We seek the strain along [001] under uniaxial stress at which the effective hole mass of InCu7O4 (C2/m) reaches 1.406 mₑ within 0.005 mₑ, using calculations with LDA in VASP 6.6.1. All crystal structures were relaxed beforehand with PBE. Calculations are available only at -1, -0.5, 0, +0.5 and +1 %.

The calculation at 0 % comes first and gives 1.462 mₑ. Too high, but with one run the direction is unknown. A second run at +0.5 % gives 1.466 mₑ. Since the last step went the wrong way, -0.5 %, on the other side, comes next and gives 1.432 mₑ. A straight line through the last two runs reaches the target at about -1.26 %. The nearest available setting, -1 %, gives 1.409 mₑ. This meets the target within tolerance, which ends the search.